Among 11 crystals that contain nitrogen, one with a minimum direct gap of 2.4 eV, within 0.1 eV, is sought. Calculations with LDA in GPAW are run one candidate at a time.

Earlier calculations give the mean nearest-neighbour distance of each candidate. The table lists these values.

```
candidate        mean nearest-neighbour distance (Å)
Al3InP3N (Pmm2)                                 2.23
GaInN2 (P-4m2)                                  2.01
Sc2InN3 (C2/m)                                  2.20
MgGeN2 (Pna2_1)                                 1.90
ScInN2 (P3m1)                                   2.09
MgSiN2 (Pna2_1)                                 1.82
Ga3AlN4 (P3m1)                                  1.92
ScGaN2 (P3m1)                                   1.99
ScInN2 (P4/nmm)                                 2.21
AlN (P4_2/mnm)                                  1.86
AlB3N4 (P-43m)                                  1.63
```

Among crystals that contain nitrogen, a larger mean nearest-neighbour distance mostly goes with a smaller minimum direct gap. This follows from earlier results and guides the search.

For MgSiN2, the first candidate, the calculated minimum direct gap is 4.8 eV.

Too high. A crystal with a larger mean nearest-neighbour distance is next. ScInN2 (P3m1) has 2.09 Å and gives 1.6 eV.

The last two results, on a straight line, put the target near 2.02 Å in mean nearest-neighbour distance. The nearest remaining candidate, GaInN2 (2.01 Å), gives 0.5 eV.

For GaInN2, the value moved away from the target. The rule of thumb fails here, and the mean nearest-neighbour distance alone does not decide the result. The search continues. Since the value is too low, we move to a smaller mean nearest-neighbour distance. The candidate is AlN (1.86 Å), which gives 4.0 eV.

Joining the last two results by a straight line points to a mean nearest-neighbour distance near 1.93 Å. Ga3AlN4 is nearest among those left, with 1.92 Å, and gives 2.4 eV.

This crystal is the one we looked for. The search ends here.